The density of InTlSeS (P4/mmm) depends on the biaxial strain in the (100) plane. Target: 6.85 g/cm³, tolerance 0.01 g/cm³. Each run is a PW91 calculation in SIESTA. The run grid is fixed at 0, +1.2, +2.4 and +3.6 %. Points between these settings cannot be run.

First run, at +3.6 %: 6.60 g/cm³. The value so far is too low. Since stretching a crystal usually lowers its density, the next setting is +1.2 %. It gives 6.77 g/cm³. By a straight line through the last two results, the target lies at about +0.1 %. Closest setting: 0 %. It gives 6.85 g/cm³. The target was 6.85 g/cm³. This result is within the tolerance, so the search stops.

The table gives every run described above, in order of execution.

```json
[
  {"strain (%)": 3.6, "density (g/cm³)": 6.60},
  {"strain (%)": 1.2, "density (g/cm³)": 6.77},
  {"strain (%)": 0, "density (g/cm³)": 6.85}
]
```